Finding the thickness of a film with (10-10) faces at which CrTe (NiAs type) reaches a given mean nearest-neighbour distance

We want to find the thickness of a film with (10-10) faces that brings the mean nearest-neighbour distance of CrTe (NiAs type) to 2.8105 Å, with a tolerance of 0.0010 Å, using PBE calculations in VASP 6.6.1. Runs are available only at 3.6, 7.1, 10.7 and 14.3 Å, and no intermediate settings may be used.

At 7.1 Å, the starting point, the result is 2.8232 Å.

Because the value is too high and one point fixes no direction, we take a second point at 10.7 Å, where we find 2.8344 Å.

We went the wrong way, so we now calculate at 3.6 Å, on the opposite side, and get 2.8099 Å.

This falls within the tolerance, and with it the search ends after three runs in all.